# Screening crystals of space group C2/m that contain oxygen for a target maximum zone-centre phonon frequency without LO shift

Among 9 crystals of space group C2/m that contain oxygen, we seek one with a maximum zone-centre phonon frequency without LO shift of 676.56 cm⁻¹ (within 9.00 cm⁻¹). Candidates are calculated singly, with SevenNet-0 in SevenNet 0.13.0, until one meets this. Earlier calculations give the bulk modulus for every candidate, as set out in the following table.

```
candidate	bulk modulus (GPa)
Zn4SiSnO8	156
La2ScAlO6	158
LaYCu2O4	104
InSbOF5	23
MgTiO3	110
Ta2SO4	114
Sr2ZrPbO6	124
In3Ag5O4	46
LuNiAg2O4	102
```

Earlier results for crystals of space group C2/m that contain oxygen show that those with a higher bulk modulus mostly have a higher maximum zone-centre phonon frequency without LO shift. This guides the choice of the next candidate. Starting with MgTiO3, we obtain a maximum zone-centre phonon frequency without LO shift of 823.25 cm⁻¹. That is too high, so the next candidate is a crystal with a lower bulk modulus: In3Ag5O4, whose bulk modulus is 46 GPa. It gives 462.60 cm⁻¹. As the result lies below the target, the next choice is LaYCu2O4, with a higher bulk modulus of 104 GPa. It gives 677.46 cm⁻¹. This crystal is therefore the one we were looking for, and no further candidates need checking.